Choosing the strain along [11-20] under uniaxial stress that gives SiTe2 (CdI2 type) a target density

The task: find the strain along [11-20] under uniaxial stress at which SiTe2 (CdI2 type) has a density of 5.656 g/cm³, give or take 0.005 g/cm³. Each trial is an r2SCAN+D3(BJ) calculation run in VASP. Keep in mind that results can be obtained for -3, -1.5, 0, +1.5 and +3 % only, so those are the settings we can check.

The first run, at 0 %, gives 5.646 g/cm³. The current value is too low, and stretching a crystal usually lowers its density. Both together point to -3 % as the next setting. Running it gives 5.703 g/cm³. With the target between the values at -3 % and 0 %, we choose -1.5 % next. This gives 5.671 g/cm³. No setting meets the target. The neighbouring settings -1.5 % and 0 % give results on either side of 5.656 g/cm³, yet both miss the tolerance. Of the two, 0 % comes closest with 5.646 g/cm³. Drawing a straight line between them, we would expect the target at about -0.6 %.

The runs described above are summarised below, from first to last.

```
strain (%)  density (g/cm³)
0                     5.646
-3                    5.703
-1.5                  5.671
```